The task is to find, among 10 crystals of space group P4/mmm that contain nitrogen, one with a lattice parameter a of 2.886 Å, give or take 0.010 Å. Candidates are calculated one by one with LDA in CP2K.

The mean atomic mass of each candidate is already known, and is listed below.

| candidate | mean atomic mass (u) |
|---|---|
| YScN2 | 40 |
| YAlN2 | 36 |
| TiAlN2 | 26 |
| ScInN2 | 47 |
| LaYN2 | 64 |
| YInN2 | 58 |
| ZrCrN2 | 43 |
| ScAlN2 | 25 |
| ScTiN2 | 30 |
| YIn7N8 | 63 |

Looking at earlier results for crystals of space group P4/mmm that contain nitrogen, a higher mean atomic mass generally comes with a larger lattice parameter a. This trend, limited to crystals of space group P4/mmm that contain nitrogen, shapes the search. First up is YScN2: its lattice parameter a comes out at 3.286 Å. The last result is too high. Going to a lower mean atomic mass means TiAlN2, with 26 u, and its result is 2.892 Å. This is the crystal being sought, so the search ends here.